Among 12 crystals that contain iodine, one with a volume per atom of 44.4 Å³, within 0.7 Å³, is sought. The volume per atom is obtained with r2SCAN in GPAW 26.7.0, one candidate per run. The following table gives the known mean atomic mass of each candidate.

| candidate | mean atomic mass (u) |
|---|---|
| KSnI3 (cubic perovskite) | 107.7 |
| TlI (zinc blende) | 165.6 |
| SrI2 (fluorite) | 113.8 |
| NaBiPI (R3m) | 97.5 |
| Li2PdI6 (I4/mmm) | 98.0 |
| TlI (Cmcm) | 165.6 |
| BaIF (P4/nmm) | 94.4 |
| CaZrPI (R3m) | 72.3 |
| Ca4CI4 (I4/mmm) | 75.5 |
| K2CuSbI6 (Fm-3m) | 102.5 |
| CsGeI3 (Pnma) | 117.2 |
| RbGeI3 (R3m) | 107.8 |

For crystals that contain iodine, earlier results link a higher mean atomic mass with a larger volume per atom in most cases. Candidates are picked on that basis.

1. Starting with KSnI3, the result is 47.5 Å³.
2. Since the value is above the target, a crystal with a lower mean atomic mass is chosen next. This is Li2PdI6 (98.0 u), which gives 36.7 Å³.
3. Joining the two most recent results by a straight line indicates a mean atomic mass of about 104.9 u. Among those left, K2CuSbI6 (102.5 u) lies nearest and gives 39.9 Å³.

The search ends without a match. Judging from the results so far and the rule guiding the search, the wanted crystal should have a mean atomic mass between 102.5 u and 107.7 u, but none of the remaining candidates falls in that range. The closest result was that of KSnI3, at 47.5 Å³.